What biaxial strain in the (0001) plane gives ScGe2SbTe5 (P3m1) the strain normal to the plane we want?

The question here is which biaxial strain in the (0001) plane brings the strain normal to the plane of ScGe2SbTe5 (P3m1) to −1.20 %, within 0.10 %. We answer it with rev-vdW-DF2 calculations in VASP 6.6.1. Runs are possible at -1.5, -0.75, +0.75 and +1.5 %, and at no other settings.

To begin with, a run at +0.75 % gives −0.62 %. Physics gives a clear hint here, since a crystal that is stretched in a plane usually gets thinner across it. As the value so far is too high, the next step is +1.5 %, which yields −1.24 %. That is close enough, and the search ends. To hit −1.20 % exactly, interpolation between the runs points to roughly +1.452 %.